It was to be found which of 14 crystals that contain oxygen reaches a density of 5.0 g/cm³, within 0.2 g/cm³. For this, the candidates were calculated one at a time with SCAN, using GPAW. The following table lists the mean atomic mass of each candidate, as already known:

| candidate | structure | mean atomic mass (u) |
|---|---|---|
| LiAlO2 | P3m1 | 16.48 |
| TiSiO4 | F-43m | 23.32 |
| La2O3 | P-3m1 | 65.16 |
| CdO | zinc blende | 64.20 |
| SrTiO3 | cubic perovskite | 36.70 |
| MgO | zinc blende | 20.15 |
| Li2O | antifluorite | 9.96 |
| AlAgO2 | P6_3/mmc | 41.71 |
| LuY2ScO6 | P-6m2 | 49.37 |
| ZrSO | half-Heusler | 46.43 |
| CO2 | P4_12_12 | 14.67 |
| ZrSiO4 | F-43m | 30.55 |
| BaNbO3 | cubic perovskite | 55.65 |
| Ca3ZnO4 | Pm-3m | 31.20 |

Among crystals that contain oxygen, earlier results indicate that the density is mostly higher where the mean atomic mass is higher. This served as a guide in the search.

For CO2, the first candidate, the density came out as 3.3 g/cm³. Too low a result was obtained, and the next candidate, Ca3ZnO4, was picked for its higher mean atomic mass of 31.20 u. Its result is 4.0 g/cm³. The last two results, joined by a straight line, reach the target at a mean atomic mass of about 54.81 u. The candidate nearest to this, BaNbO3 (55.65 u), gave 6.7 g/cm³. A straight line through the last two results puts the target at a mean atomic mass of about 40.26 u. Of the candidates left, AlAgO2 comes nearest (41.71 u), and it gave 6.3 g/cm³. To bring the result down, SrTiO3 was taken next, as its mean atomic mass of 36.70 u is lower. It gave 5.1 g/cm³. With this value the target of 5.0 g/cm³ is reached within the tolerance, and this crystal was taken as the answer after five runs.